## Finding the biaxial strain in the (0001) plane that gives In3Au2Sb (R3m) the density we want

Which biaxial strain in the (0001) plane gives In3Au2Sb (R3m) a density of 10.076 g/cm³, to within 0.006 g/cm³? We find out by calculating with PBEsol in VASP 6.6.1. Here the calculations cover -2.25, -1.5, -0.75 and 0 % and no other settings.

We start at -1.5 % and get 10.027 g/cm³.

Right now we are too low. Here the physics helps: stretching a crystal usually lowers its density. That points us to -2.25 %, which gives 10.073 g/cm³. We are within the tolerance now, so we can stop. In total it takes two runs.